## ScInO3 (P6_3/mmc): setting the minimum direct gap by means of biaxial strain in the (10-10) plane

The biaxial strain in the (10-10) plane is varied until the minimum direct gap of ScInO3 (P6_3/mmc) equals 2.40 eV to within 0.01 eV. Each run is a calculation with PBEsol in VASP 6.6.1. The set of admissible settings is restricted to -3, -1.5, 0, +1.5 and +3 %.

The search begins at 0 %, where the result is 2.30 eV. As the value is too low and its dependence on the setting is not yet known, the next run is made at +3 %, with the result 2.21 eV. From the last two points, a linear estimate puts the target at roughly -3.3 %. Using -3 %, the nearest available setting, the calculation gives 2.40 eV. The run at -3 % gives 2.40 eV, which satisfies the target of 2.40 eV. The search is complete after three runs.

All runs discussed in this section are collected in the following table, ordered as they were made.

```
strain (%)  minimum direct gap (eV)
0                              2.30
3                              2.21
-3                             2.40
```